### Which of the crystals that contain carbon has the shear modulus we need

I went looking among 13 crystals that contain carbon for one with a shear modulus of 147 GPa (tolerance 6 GPa), running UPET 0.3.1 with PET-OMat-S on one candidate after another. The table below lists the formation energy of each candidate, which I took from earlier calculations.

```
candidate,formation energy (eV/atom)
Fe6RuOsC8 (R3),0.54
GePb2C (Cm),0.88
Cd3Ge3B2C2 (P-6m2),0.88
Zr2Hf2CN3 (C2/m),-1.64
Rb4PdPtC4 (P-3m1),-0.08
GeSn3C2 (I-4m2),0.69
LaYB8C4 (I4/mmm),0.03
NbW3CN3 (P3m1),-0.40
Ta2CrC3 (P-3m1),-0.35
Ta3VCr2C6 (P3),0.04
Nb3Si3C5 (Cm),0.14
Si8GeC7 (Pm),-0.05
Hf2Nb4B4C (C2),-0.58
```

I chose with one rule in mind: for crystals that contain carbon, earlier results show the formation energy and the shear modulus mostly move in opposite directions, so a higher formation energy points to a lower shear modulus.

1. For GePb2C, my first calculation, I got 11 GPa.
2. As the last result was too low, the search moved to a lower formation energy and took Hf2Nb4B4C (−0.58 eV/atom), giving 133 GPa.
3. That was too low. I tried Zr2Hf2CN3 next, with a formation energy of −1.64 eV/atom, which is lower, and found 145 GPa.

That makes this the crystal I was after, matching 147 GPa closely enough.